Calculations with SevenNet-l3i5 in SevenNet are performed on one candidate at a time to find which of 10 crystals that contain zirconium has a maximum zone-centre phonon frequency without LO shift of 219.21 cm⁻¹, within 20.00 cm⁻¹. The following table gives the mean atomic mass of every candidate, which is known in advance.

| candidate | mean atomic mass (u) |
|---|---|
| ZrHfN2 (P4/mmm) | 74.4 |
| SrZr2PbO6 (I-42m) | 57.3 |
| Ba2SrZr3O9 (P-3m1) | 52.0 |
| KScZr2O6 (P4/mmm) | 36.2 |
| ZrHf3Si8 (C222) | 70.9 |
| ZrSe2 (fluorite) | 83.1 |
| Zr3Mo3Si2C4 (P-3m1) | 55.5 |
| ZrTi2VN4 (C2/m) | 36.7 |
| ZrHfWN3 (P3m1) | 82.6 |
| Zr2RuN3 (P-3m1) | 54.3 |

In earlier results for crystals that contain zirconium, crystals with a higher mean atomic mass were mostly found to have a lower maximum zone-centre phonon frequency without LO shift, and this was taken into account in choosing the next candidate. Calculation of Ba2SrZr3O9 as the first candidate yields 791.72 cm⁻¹. To lower the result, a crystal with a higher mean atomic mass is selected: ZrHfWN3 (82.6 u). Its calculation yields 509.37 cm⁻¹. This result is too high, so a crystal with a higher mean atomic mass is taken next: ZrSe2 (fluorite), with a mean atomic mass of 83.1 u. It gives 155.49 cm⁻¹. No further crystal was identified. From the results obtained so far and the rule used to guide the search, the desired crystal is expected to have a mean atomic mass between 82.6 u and 83.1 u, yet none of the remaining candidates falls in this interval. The closest value was found for ZrSe2 (fluorite), at 155.49 cm⁻¹.